A target Young's modulus among crystals of two elements

Search among 11 crystals of two elements for a Young's modulus of 137 GPa, within 4 GPa. Each candidate is calculated separately with vdW-DF-cx, using SIESTA.

The following table lists the volume per atom of each candidate, known from earlier calculations.

```json
[
  {"candidate": "PbSe", "structure": "Cmcm", "volume per atom (Å³)": 28.644},
  {"candidate": "NaBr", "structure": "rock salt", "volume per atom (Å³)": 27.011},
  {"candidate": "Zn6Mo", "structure": "Fm-3m", "volume per atom (Å³)": 15.415},
  {"candidate": "ZnO", "structure": "wurtzite", "volume per atom (Å³)": 12.069},
  {"candidate": "GeS2", "structure": "Pa-3", "volume per atom (Å³)": 18.407},
  {"candidate": "TaNb", "structure": "CsCl type", "volume per atom (Å³)": 17.725},
  {"candidate": "Sb2S3", "structure": "R-3m", "volume per atom (Å³)": 24.058},
  {"candidate": "SnTe2", "structure": "R-3m", "volume per atom (Å³)": 31.685},
  {"candidate": "ScN", "structure": "rock salt", "volume per atom (Å³)": 11.258},
  {"candidate": "GeSe2", "structure": "CdI2 type", "volume per atom (Å³)": 22.611},
  {"candidate": "HfSe2", "structure": "CdI2 type", "volume per atom (Å³)": 24.300}
]
```

Among crystals of two elements, a larger volume per atom has mostly gone with a lower Young's modulus in earlier results. The search uses this as a guide.

1. We start with NaBr. The result is 30 GPa.
2. The value is below the target. The next candidate, GeS2, has a smaller volume per atom of 18.407 Å³ and yields 46 GPa.
3. The last result is too low, so the next candidate has a smaller volume per atom: ScN, with 11.258 Å³. It gives 391 GPa.
4. From the last two results, a straight line places the target near a volume per atom of 16.521 Å³. Nearest among those left: Zn6Mo (15.415 Å³). Result: 134 GPa.

This is the crystal that was looked for. The search took four runs.